The target is a mean nearest-neighbour distance of 2.2957 Å for NiSi (Pnma), with a tolerance of 0.0005 Å. We vary the thickness of a film with (100) faces and calculate each setting with SevenNet-0 in SevenNet. Only the settings 7.7, 10.2, 12.8 and 15.3 Å can be computed, and the search is restricted to these values.

We start at 10.2 Å and obtain 2.3014 Å. Too high so far. We need a second point to see the trend, and a run at 12.8 Å gives 2.2970 Å. We moved in the right direction, but not far enough. The next run is at 15.3 Å, further on, and gives 2.2957 Å. That is close enough to the target of 2.2957 Å, and the search stops after three runs.